Finding the biaxial strain in its plane that gives ZrHfTiSe6 (single layer) a chosen mean nearest-neighbour distance

The question here is at which biaxial strain in its plane the mean nearest-neighbour distance of ZrHfTiSe6 (single layer) reaches 2.5905 Å, within 0.0006 Å. I answered it with PBEsol calculations in Quantum ESPRESSO. Results can be computed for -0.75, 0, +0.75 and +1.5 %, but not for any other setting.

At 0 %, the first run gives 2.5858 Å. So far the result is too low. Since stretching a crystal usually moves its atoms apart, the next setting should be +0.75 %. The run with +0.75 % gives 2.5907 Å. This result is within the tolerance of the target. The search ends here.